# Matching a wanted elastic constant C11 within crystals that contain lead

To find which of 12 crystals that contain lead reaches an elastic constant C11 of 206.22 GPa within 10.00 GPa, the candidates are calculated in turn with SevenNet-l3i5 in SevenNet.

For each candidate, the formation energy is already known from previous calculations and is listed below.

```json
[
  {"candidate": "Al2SnPbO6", "structure": "P-3m1", "formation energy (eV/atom)": -1.94},
  {"candidate": "ZrSn2PbO6", "structure": "P4/mmm", "formation energy (eV/atom)": -1.47},
  {"candidate": "CdPbTe2", "structure": "R3m", "formation energy (eV/atom)": -0.35},
  {"candidate": "SrNb2PbO6", "structure": "P4/mmm", "formation energy (eV/atom)": -2.35},
  {"candidate": "Na2Pb6BiSbO12", "structure": "R-3", "formation energy (eV/atom)": -1.19},
  {"candidate": "SnPb3", "structure": "R3m", "formation energy (eV/atom)": 0.18},
  {"candidate": "Ba3TaPb2O9", "structure": "P4/mmm", "formation energy (eV/atom)": -2.17},
  {"candidate": "Cr3NiPb4", "structure": "P-3m1", "formation energy (eV/atom)": 0.49},
  {"candidate": "Si2SnPbC2", "structure": "P3m1", "formation energy (eV/atom)": 0.44},
  {"candidate": "Sr3PbO", "structure": "Pm-3m", "formation energy (eV/atom)": -1.45},
  {"candidate": "SrAl2PbO6", "structure": "P4/mmm", "formation energy (eV/atom)": -2.21},
  {"candidate": "TaAlPb2O6", "structure": "P4/mmm", "formation energy (eV/atom)": -2.20}
]
```

Earlier results for crystals that contain lead show that those with a higher formation energy mostly have a lower elastic constant C11. The next candidate is chosen with this in mind. For the first candidate, TaAlPb2O6, the calculation gives 313.11 GPa. Since the value is too high, a candidate with a higher formation energy is chosen next. This is Na2Pb6BiSbO12, whose formation energy is −1.19 eV/atom, and its result is 88.10 GPa. The last two results, joined by a straight line, meet the target at a formation energy of about −1.72 eV/atom. Of the remaining crystals, Al2SnPbO6 (−1.94 eV/atom) is closest. It gives 161.78 GPa. The result is below the target. The search therefore moves to a crystal with a lower formation energy, Ba3TaPb2O9 (−2.17 eV/atom), which gives 207.94 GPa. This value matches 206.22 GPa within the tolerance, so this crystal is the one that was looked for.